# Finding the biaxial strain in the (0001) plane at which Rb2SnF6 (P-3m1) reaches a target band gap

For Rb2SnF6 (P-3m1), the aim is to find the biaxial strain in the (0001) plane at which the band gap comes to 6.11 eV, within 0.01 eV, using r2SCAN calculations in VASP 6.6.1. Relaxed structures were taken from a prior step with PBE. Within this work, runs are possible at 0, +1, +2 and +3 % and at no other settings.

At 0 %, the first run yields 6.15 eV.

A value that is too high at an end of the range leaves just one direction to go. So the search moves to +2 %. This run gives 6.07 eV.

The last two runs, joined by a straight line, place the target at about +1.0 %. At +1 %, the nearest setting to that, the result is 6.11 eV.

This is within the tolerance, so the search ends here.